The aim is the strain along [100] under uniaxial stress at which Be2SeS (I-42d) has a lattice thermal conductivity at 300 K of 58.52 W/(m K) (tolerance 0.20 W/(m K)). Runs were done with PBEsol in VASP. The setting can only take the values -0.8, 0, +0.8 and +1.6 %.

The initial calculation at +0.8 % gives 55.80 W/(m K). That is too low, and one run does not show which direction helps, so I ran -0.8 % as well: 58.63 W/(m K). The target was 58.52 W/(m K), and this result is within the tolerance, which ends the search. Interpolated between the runs, 58.52 W/(m K) exactly corresponds to about -0.738 %.